Search among 11 films with (11-20) faces for an ionisation energy of 3.152 eV, within 0.200 eV. Method: LDA in CP2K 2026.2, one candidate per run. The calculations use structures relaxed earlier with PBEsol.

Previously calculated band gaps of the candidates are as follows.

```
candidate           crystal structure    film  band gap (eV)
Ca2Y2As2C(11-20)                P-6m2   4.2 Å          0.163
Na6BiSb(11-20)                  P-6m2  10.7 Å          0.286
Si3GeSnC3(11-20)                  R3m   6.7 Å          0.205
AlGa2In2As5(11-20)                R3m   4.1 Å          1.560
Ga2AsN(11-20)                     R3m   7.1 Å          0.500
Ga3AlAs4(11-20)                   R3m   6.0 Å          0.179
ZnGeO3(11-20)                     R-3   7.5 Å          1.881
Ga5As4P(11-20)                    R3m   6.0 Å          0.183
KBrF6(11-20)                      R-3   7.6 Å          3.851
AlGa2As2P(11-20)                 P3m1   5.9 Å          0.253
GaInSb2(11-20)                   P3m1   4.5 Å          1.250
```

Guide for the choice: in earlier results on films with (11-20) faces, those with a larger band gap mostly had a higher ionisation energy.

1. Starting with AlGa2In2As5(11-20), the calculation gives 5.332 eV.
2. Too high. Next is Ca2Y2As2C(11-20), with the smaller band gap of 0.163 eV, giving 3.177 eV.

This is the crystal that was sought. The search ends.